The aim is to find, among 10 crystals of space group Cm, a crystal with a bulk modulus of 74.04 GPa within 8.00 GPa. Candidates are calculated one after another with MACE-MPA-0 in MACE. Below, the mean nearest-neighbour distance of each candidate is given as found in earlier calculations.

| candidate | mean nearest-neighbour distance (Å) |
|---|---|
| TaW2N3 | 2.158 |
| BiSb3Te4Se2 | 2.916 |
| Ta2RuCN2 | 2.024 |
| ScAlGaIn3N6 | 2.020 |
| TaMo2Si5Ge | 2.606 |
| Cu2HgSnSeS3 | 2.391 |
| In12BiSb4AsP6 | 2.646 |
| Si7Ge5 | 2.386 |
| Zr3Hf4TiO4 | 2.260 |
| Al2GaInSe6 | 2.460 |

Among crystals of space group Cm, a larger mean nearest-neighbour distance mostly goes with a lower bulk modulus, according to earlier results. The search uses this to choose the next candidate.

Calculating Ta2RuCN2 first gives a bulk modulus of 195.82 GPa.

To bring the value down, the search moves to a larger mean nearest-neighbour distance. With 2.260 Å, Zr3Hf4TiO4 is chosen, and it gives 172.25 GPa.

Since the value is too high, we turn to Al2GaInSe6, with a larger mean nearest-neighbour distance of 2.460 Å. The result is 20.91 GPa.

A linear estimate from the last two results places the target near a mean nearest-neighbour distance of 2.390 Å. The closest remaining candidate is Cu2HgSnSeS3 (2.391 Å), which yields 56.04 GPa.

Next comes Si7Ge5, whose mean nearest-neighbour distance of 2.386 Å is closest to the linear estimate of 2.356 Å. Its result is 78.85 GPa.

This crystal meets the target within the tolerance, which ends the search after five runs.